Finding the strain along [100] under uniaxial stress that gives GaAlP2 (P-4m2) the right volume per atom

Calculations with WC in ABINIT are used to track down the strain along [100] under uniaxial stress at which the volume per atom of GaAlP2 (P-4m2) comes to 20.63 Å³, allowing a margin of 0.02 Å³. Because runs can only be performed at -1.5, 0, +1.5 and +3 %, the question comes down to choosing among these settings.

The search begins at +1.5 %, where the result is 20.50 Å³. It is known that stretching a crystal usually gives it more volume. Since the value found so far is too low, the search shifts accordingly to +3 %, where the result is 20.64 Å³. That is within the tolerance, so the search ends there, after two runs.